### Screening crystals that contain gallium for a given maximum zone-centre phonon frequency without LO shift

Which of these 13 crystals that contain gallium has a maximum zone-centre phonon frequency without LO shift of 638.7 cm⁻¹, within 20.0 cm⁻¹? To find out, we calculate the maximum zone-centre phonon frequency without LO shift candidate by candidate, with MACE-MPA-0+D3(BJ) in MACE 0.3.16. For reference, we list the bulk modulus of each candidate. These values come from earlier calculations.

<table>
<tr><th>candidate</th><th>bulk modulus (GPa)</th></tr>
<tr><td>Al2GaInS6 (R3)</td><td>96.2</td></tr>
<tr><td>Al3GaIn2N6 (P31m)</td><td>172.6</td></tr>
<tr><td>GaTlS2 (P3m1)</td><td>28.0</td></tr>
<tr><td>AlGa2InO6 (R3)</td><td>196.9</td></tr>
<tr><td>LuGaO3 (R32)</td><td>185.4</td></tr>
<tr><td>ScAl2GaO6 (R3)</td><td>210.7</td></tr>
<tr><td>Al5GaAs4P2 (Cm)</td><td>91.1</td></tr>
<tr><td>Al2GaSbAs2 (Imm2)</td><td>72.6</td></tr>
<tr><td>Al6GaSb7 (R3m)</td><td>60.7</td></tr>
<tr><td>MgGaInO4 (Imma)</td><td>153.3</td></tr>
<tr><td>Sc5GaN6 (P-6m2)</td><td>164.3</td></tr>
<tr><td>GaIn3Sb4 (P-43m)</td><td>47.2</td></tr>
<tr><td>Al2GaIn4P7 (R3m)</td><td>81.6</td></tr>
</table>

To choose among the candidates, we use a trend seen in earlier results for crystals that contain gallium: those with a higher bulk modulus mostly show a higher maximum zone-centre phonon frequency without LO shift.

For Al3GaIn2N6, the first crystal we calculate, the maximum zone-centre phonon frequency without LO shift is 727.6 cm⁻¹. We are above the target, and a crystal with a lower bulk modulus comes next: MgGaInO4, at 153.3 GPa. Its result is 628.0 cm⁻¹. At 628.0 cm⁻¹, MgGaInO4 is close enough to 638.7 cm⁻¹, and the search is complete after two runs.